The question addressed here is at which biaxial strain in the (001) plane the mean nearest-neighbour distance of AuSn8Sb (C222) reaches 2.9132 Å, within 0.0009 Å, and it is answered by PBEsol calculations in SIESTA 5.4.2. Calculations are available only at -1.5, -0.75, 0, +0.75 and +1.5 %, so the answer can be given only in terms of these settings.

The first setting tried is 0 %, which gives 2.9176 Å.
The present value is too high. Given that stretching a crystal usually moves its atoms apart, the appropriate step is towards -1.5 %, and the run at that setting returned 2.9096 Å.
The last two runs, joined by a straight line, suggest that the target lies at about -0.83 %. The next run therefore uses -0.75 %, the nearest setting available, and gives 2.9134 Å.
This falls within the tolerance around the target of 2.9132 Å, so the search closes after three runs.

The runs described above are collected in the table below, in the order in which they were carried out.

```json
[
  {"strain (%)": 0, "mean nearest-neighbour distance (Å)": 2.9176},
  {"strain (%)": -1.5, "mean nearest-neighbour distance (Å)": 2.9096},
  {"strain (%)": -0.75, "mean nearest-neighbour distance (Å)": 2.9134}
]
```